Determination of the strain along [0001] under uniaxial stress at which ZrCu2P2 (P-3m1) attains a target density

It was to be determined at which strain along [0001] under uniaxial stress the density of ZrCu2P2 (P-3m1) comes to 6.27 g/cm³ within 0.01 g/cm³. Calculations were performed with UPET 0.3.1 at the PET-OMAD-S level. No runs can be carried out except at -2.4, -1.2, 0, +1.2 and +2.4 %.

At +2.4 %, a value of 6.13 g/cm³ was obtained in the first run. So far the result is too low. It is known that stretching a crystal usually lowers its density. Accordingly, 0 % is chosen as the next setting, and 6.20 g/cm³ is obtained.

The last two results, joined by a straight line, place the target at about -2.4 %. At -2.4 %, the nearest setting available, 6.27 g/cm³ was obtained. The tolerance is met, and the search is concluded with three runs in total.